At what pressure does the density of HfO2 (Pca2_1) reach 11.29 g/cm³, to within 0.10 g/cm³? Calculations with r2SCAN in the unnamed plane-wave code answer the question. Only certain settings are open to the calculations here, namely -2, -1, 0, 0.7, 1.8, 4.2, 18, 30, 45 and 60 GPa.

We begin at 0 GPa, which yields 10.47 g/cm³. Because pressure raises the density, a value that is too low points towards 1.8 GPa. Running that setting yields 10.55 g/cm³.

The linear estimate from the two latest runs is about 18.45 GPa. Running at 18 GPa, the nearest possible setting, gives 11.24 g/cm³. This falls within the tolerance of the target, and the search ends after three runs.